Our target is a lattice parameter c of 8.9942 Å for La2NiSiS6 (P4/mmm), within 0.0200 Å. We vary the pressure and calculate each setting with r2SCAN in the unnamed plane-wave code. Here the calculation accepts only a few settings, namely 0, 5, 10 and 15 GPa.

Our first setting is 0 GPa. It gives 9.1408 Å. The last value is too high, and pressure usually shortens the lattice parameters. So we step to 5 GPa, where the calculation returns 8.9940 Å. The result matches 8.9942 Å within the tolerance, which ends the search.